### Which pressure gives ScCu3Se3 (R-3) the wanted mean nearest-neighbour distance

The target was a mean nearest-neighbour distance of 2.3924 Å for ScCu3Se3 (R-3), within 0.0030 Å, reached by varying the pressure. The calculations used PET-OMat-S+D3(BJ) in UPET 0.3.1. Runs were possible only at 0, 5, 10 and 15 GPa.

The first run, at 15 GPa, gave 2.3698 Å. It is known that pressure usually brings the atoms closer together. Because the current value was too low, 10 GPa was chosen next. It gave 2.3906 Å. As this lay within the tolerance, the search stopped here, having used two runs.